### Screening crystals of two elements by cohesive energy

Among 12 crystals of two elements, which one has a cohesive energy of 5.375 eV/atom (within 0.200 eV/atom)? We compute candidates singly with AFQMC in the unnamed code. Before these calculations, r2SCAN+rVV10 relaxes the crystal structures.

We start from the known mean atomic mass of all candidates:

| candidate | structure | mean atomic mass (u) |
|---|---|---|
| BN | zinc blende | 12.4 |
| ZnS | Cmcm | 48.7 |
| MgC2 | rutile | 16.1 |
| MgS | Cmcm | 28.2 |
| BN | wurtzite | 12.4 |
| BN | P6_3/mmc | 12.4 |
| CdS | Cmcm | 72.2 |
| CO2 | Pbcn | 14.7 |
| SrO | P4/nmm | 51.8 |
| CO2 | P4_2/mnm | 14.7 |
| CO2 | rutile | 14.7 |
| MoSe2 | R3m | 84.6 |

For crystals of two elements, earlier results link a higher mean atomic mass mostly to a lower cohesive energy. We pick candidates with this in mind.

We start with BN (zinc blende), which gives 6.786 eV/atom. Since the value is too high, we choose MgS, with a higher mean atomic mass of 28.2 u, and obtain 3.864 eV/atom. A straight line through the last two results places the target at a mean atomic mass of about 20.0 u. Among the remaining candidates, MgC2 comes nearest, with 16.1 u, and gives 5.305 eV/atom. That matches the target 5.375 eV/atom within the tolerance, and the search stops at this crystal after three runs.